Searching crystals of space group Fmmm for a target density of states near the Fermi level

Target: a density of states near the Fermi level of 0.407 states/eV per atom, within 0.030 states/eV per atom. Candidates: 11 crystals of space group Fmmm. Method: LDA in FLEUR, one candidate per run. Before these calculations, all structures had been relaxed with PBE. The candidates and their known mean atomic masses:

| candidate | mean atomic mass (u) |
|---|---|
| W3Mo2 | 148.68 |
| AlW6 | 161.43 |
| Ti2W3 | 129.45 |
| Ta2W3 | 182.68 |
| NbW2 | 153.53 |
| TaMo2 | 124.28 |
| TaW6 | 183.43 |
| Hf2Nb3 | 127.14 |
| TiW6 | 164.42 |
| Nb2W3 | 147.47 |
| TaW2 | 182.88 |

Within crystals of space group Fmmm, earlier results indicate that the density of states near the Fermi level is mostly lower where the mean atomic mass is higher. This guides which candidate comes next.

The search starts with Ti2W3, which gives 1.205 states/eV per atom. Too high, so the search moves to a higher mean atomic mass and takes Ta2W3 (182.68 u), which yields 0.581 states/eV per atom. The value exceeds the target, which points to a higher mean atomic mass. TaW6, with 183.43 u, gives 0.402 states/eV per atom. With this result, the crystal sought is found after three runs.